Finding the biaxial strain in its plane that gives MoTeO6 (single layer) a desired mean nearest-neighbour distance

For MoTeO6 (single layer), the biaxial strain in its plane is sought at which its mean nearest-neighbour distance comes to 1.8252 Å, within 0.0005 Å, by means of PBEsol calculations performed with GPAW 26.7.0. Calculations are available only at 0, +1.5, +3 and +4.5 %, so the answer can be given only in terms of these settings.

A first calculation at +3 % gives a value of 1.8237 Å.

It is established that stretching a crystal usually moves its atoms apart. As the value found up to this point is too low, the search continued at +4.5 %, where the calculation gave 1.8250 Å.

The result is thus within the tolerance, which concludes the search after two runs.